At which biaxial strain in the (0001) plane does the density of SnSb2Te2Se2 (R-3m) come to 6.49 g/cm³, within 0.01 g/cm³? This is determined here by calculations with r2SCAN, carried out in VASP. Runs can be performed at -1.6, -0.8, 0, +0.8 and +1.6 %, and at no settings in between.

The first run, at +1.6 %, gives 6.35 g/cm³. At this point the result is too low. It is known that stretching a crystal usually lowers its density. This points the search toward 0 %, where the value is 6.43 g/cm³. Moving on in the same direction, the next run at −1.6 % yields 6.50 g/cm³, as the previous step was not large enough. Since this falls within the tolerance, the search is finished.